Mean nearest-neighbour distance of Ni2Pd (CdI2 type) as a function of thickness of a film with (10-10) faces

Goal of this search: a mean nearest-neighbour distance of 2.473 Å for Ni2Pd (CdI2 type), with a tolerance of 0.001 Å. The setting varied is thickness of a film with (10-10) faces. Calculations use MEAM in LAMMPS. The choice of settings is fixed. Calculations can be done at 4.6, 6.9, 9.1 and 11.4 Å, and at no other values.

The first run, at 11.4 Å, gives 2.488 Å. The first run used the setting at one end of the range. Its result was too high. Only settings on one side remain, so 9.1 Å comes next. It gives 2.482 Å. Right direction, too short a step. We go on to 6.9 Å and get 2.473 Å. The result matches 2.473 Å within the tolerance. We stop here.